# On the thickness of a film with (100) faces at which OsS2 (Pnnm) attains a set work function

The search concerns OsS2 (Pnnm): which thickness of a film with (100) faces gives a work function of 5.042 eV, within 0.005 eV? It is carried out with PBEsol in Quantum ESPRESSO 7.5. Runs can be performed at the following settings only: 4.5, 9, 13.5 and 18 Å.

A first run at 9 Å gives 4.989 eV.
Too low. Since one run does not show which way to go, 18 Å is tried next and gives 4.951 eV.
Wrong direction. The next run is made at 4.5 Å, on the opposite side, and gives 5.042 eV.
This is within the tolerance of the target, and the search ends.